This example searches among 9 crystals of two elements. The goal is a mean nearest-neighbour distance of 2.58 Å, within 0.02 Å. Each run calculates one candidate with PBE+rVV10L in VASP 6.6.1.

Each candidate comes with a known mean atomic mass, shown in the table.

| candidate | structure | mean atomic mass (u) |
|---|---|---|
| ScN | rock salt | 29.5 |
| SnP3 | R-3m | 52.9 |
| PdSb | NiAs type | 114.1 |
| InAs | Immm | 94.9 |
| AlAg | R-3m | 67.4 |
| SnS2 | CdI2 type | 60.9 |
| FeNi | P4/mmm | 57.3 |
| InSe | NiAs type | 96.9 |
| TiRu | CsCl type | 74.5 |

What do earlier results tell us? For crystals of two elements, the mean nearest-neighbour distance is mostly larger when the mean atomic mass is higher. We pick candidates with this in mind.

The search begins with ScN, which gives 2.25 Å.

The result lies below the target. So we turn to AlAg, which has a higher mean atomic mass of 67.4 u. Its value is 2.80 Å.

A linear estimate from the last two results gives a mean atomic mass of about 52.2 u. Among the crystals left, SnP3 is nearest, at 52.9 u. There we get 2.35 Å.

The last two results define a straight line. On it, the target falls at a mean atomic mass of about 60.3 u. SnS2 comes closest, with 60.9 u, and gives 2.59 Å.

For SnS2 we get 2.59 Å. This is close enough to 2.58 Å. In total we made four runs.